# A search over the biaxial strain in the (0001) plane for a target density in Si12Ge3Sn (R3m)

The aim is a density of 3.188 g/cm³ for Si12Ge3Sn (R3m), within 0.008 g/cm³, by changing the biaxial strain in the (0001) plane. Each setting was calculated with r2SCAN, using VASP 6.6.1. Since the calculations can only be done at -1.5, -0.75, 0, +0.75 and +1.5 %, the question really comes down to which of these settings gets closest.

A first run at 0 % gives 3.272 g/cm³.

The current result is too high, and stretching a crystal usually lowers its density. Putting those two together, the next setting to try was +1.5 %. It gave 3.193 g/cm³.

That is close enough to 3.188 g/cm³, so no further runs were needed.